### Setting pressure to reach a given band gap in LiF (rock salt)

Search over pressure for LiF (rock salt). Goal: band gap = 11.69 eV within 0.09 eV. Runs: r2SCAN+D3(BJ), GPAW 26.7.0. Runs are available only at 0, 5, 10, 15 and 20 GPa.

At 0 GPa: 10.21 eV.

Result of the first run is below the target. That run already sat at the limit of the range, so the search can only move one way. 10 GPa gives 11.23 eV.

A line through the last two results gives about 14.5 GPa. Nearest setting is 15 GPa, result 11.64 eV.

This is within the tolerance around the target of 11.69 eV, so the search ends here after three runs.